This search looks for the thickness of a film with (110) faces that brings the mean nearest-neighbour distance of ZnS (zinc blende) to 2.278 Å, to within 0.001 Å, using PET-OMAD-S in UPET. Runs are available at 5.7, 9.5, 13.3 and 17 Å and at no other settings.

A first calculation at 17 Å yields 2.293 Å. The search began at the edge of the range, where the result turned out too high. That narrowed the options to settings on one side only, and the following run, with 13.3 Å, gives 2.287 Å. That moved in the right direction without quite getting there, and a run further on at 5.7 Å gives 2.267 Å. The target lies between the results at 5.7 Å and 13.3 Å, so the next run is made at 9.5 Å, which falls between the two. It gives 2.278 Å. This result is close enough to the target of 2.278 Å, and the search stops.